At which biaxial strain in the (001) plane does the band gap of ScGa3O6 (Cm) reach 2.770 eV, within 0.003 eV? To answer this I ran calculations with PBEsol in VASP. Only the settings 0, +0.8, +1.6 and +2.4 % can be run, and no values in between.

At 0 %, the first calculation gave 2.775 eV. With the extreme setting of the first run giving too high a result, every remaining candidate lay on a single side of it. Of these, +0.8 % was tried next, and the calculation returned 2.768 eV. As this is within the tolerance, no further runs were needed. The search took two runs in total.